This entry searches 11 crystals of space group R3m for a maximum zone-centre phonon frequency without LO shift of 339.53 cm⁻¹ within 20.00 cm⁻¹, calculating one candidate at a time by PBEsol in Quantum ESPRESSO. I list the volume per atom of each candidate as found in earlier calculations.

```json
[
  {"candidate": "CaTiO3", "volume per atom (Å³)": 11.5},
  {"candidate": "GeSnSeS", "volume per atom (Å³)": 22.8},
  {"candidate": "HfSiC2", "volume per atom (Å³)": 13.0},
  {"candidate": "Ga2AsP", "volume per atom (Å³)": 21.4},
  {"candidate": "ZnAlPS", "volume per atom (Å³)": 19.8},
  {"candidate": "KClO3", "volume per atom (Å³)": 16.3},
  {"candidate": "Mg2AuN", "volume per atom (Å³)": 14.2},
  {"candidate": "CrCuS2", "volume per atom (Å³)": 15.7},
  {"candidate": "MgZnSeS", "volume per atom (Å³)": 22.4},
  {"candidate": "InBAsN", "volume per atom (Å³)": 14.8},
  {"candidate": "CuCSN", "volume per atom (Å³)": 16.6}
]
```

The choice is guided by a trend seen earlier for crystals of space group R3m. Where the volume per atom is larger, the maximum zone-centre phonon frequency without LO shift is mostly lower.

1. A first calculation, for CuCSN, gives a maximum zone-centre phonon frequency without LO shift of 2194.02 cm⁻¹.
2. Too high. I therefore pick GeSnSeS, whose volume per atom is larger at 22.8 Å³, and obtain 204.80 cm⁻¹.
3. The linear estimate through the last two points is a volume per atom of 22.4 Å³. The nearest candidate still open is MgZnSeS, with 22.4 Å³. The result is 349.97 cm⁻¹.

This crystal fits 339.53 cm⁻¹, and it ends the search after three runs.